Among 11 crystals that contain tellurium, we look for an effective hole mass of 0.288 mₑ, allowing a tolerance of 0.020 mₑ. The effective hole mass is computed with LDA in VASP 6.6.1, one candidate at a time. The band gap of each candidate is known from earlier calculations and is listed in the following table.

| candidate | structure | band gap (eV) |
|---|---|---|
| Ga2CdTe4 | I-4 | 1.000 |
| ZnCd3TeSe2S | Cm | 0.500 |
| Ge5Te4S | Cm | 0.398 |
| Zn4TeSe2S | Amm2 | 0.562 |
| NaLiZn3Te4 | P-43m | 1.034 |
| Zn4Te3Se | P-43m | 1.040 |
| MgZnCd2Te4 | I-4 | 1.188 |
| Be6Te5Se | Cm | 1.763 |
| Mg7Te5SeS | Cm | 2.019 |
| Mg6Te3SeS2 | Cm | 1.999 |
| Bi2Sb2Te2Se3S | R3m | 0.336 |

Earlier results for crystals that contain tellurium show that those with a larger band gap mostly have a larger effective hole mass. This tendency guides the choice among the candidates. We start with Zn4Te3Se, which gives 0.180 mₑ. This is too low, so a crystal with a larger band gap comes next: Be6Te5Se, whose band gap is 1.763 eV. It gives 0.289 mₑ. This value agrees with the target of 0.288 mₑ within the tolerance, so this crystal is the one looked for.